We look for the biaxial strain in the (0001) plane at which MoP (WC type) has a density of 7.641 g/cm³. A deviation of up to 0.020 g/cm³ is accepted. Each run is a PET-MAD-S 1.6 calculation with UPET. Runs are only possible at -3, -2, -1 and 0 %.

We start at -2 %. The result is 7.518 g/cm³. The last result is too low. The relevant physics is that stretching a crystal usually lowers its density. -3 % lies on the side this suggests. Its result is 7.634 g/cm³. This matches 7.641 g/cm³ within the tolerance. No further runs are needed.